**Control of Fermi velocity in MoB (Cmcm) by pressure**

For MoB (Cmcm), the pressure is varied until the calculated Fermi velocity equals 6.149 ×10⁵ m/s within 0.010 ×10⁵ m/s. All runs use rSCAN in VASP 6.6.1. The crystal structures used here had previously been relaxed with r2SCAN. Only the following settings can be evaluated: 0, 2.5, 5 and 10 GPa.

A first calculation at 0 GPa yields 6.034 ×10⁵ m/s. The first run, at the extreme setting, fell short of the target. The search is thus confined to one side, and the next run, at 5 GPa, gives 6.151 ×10⁵ m/s. This meets the tolerance, and the search is complete after two runs. For reference, interpolation between the runs gives about 4.91 GPa as the setting for exactly 6.149 ×10⁵ m/s.